Biaxial strain in the (110) plane as a route to a target Fermi velocity in ReO3 (ReO3 type)

Task: find the biaxial strain in the (110) plane that gives ReO3 (ReO3 type) a Fermi velocity of 8.430 ×10⁵ m/s, within 0.009 ×10⁵ m/s. The answer comes from TPSS calculations done in VASP 6.6.1. Only 0, +0.5, +1 and +1.5 % are possible as settings for the runs.

The first setting is +1 %, and it gives 8.375 ×10⁵ m/s. This is below the target, and one run cannot tell which way to move. A second run at +0.5 % gives 8.435 ×10⁵ m/s. That meets the target within the tolerance, so the search finishes with two runs. Between the runs, the value would be exactly 8.430 ×10⁵ m/s at about +0.542 %, by interpolation.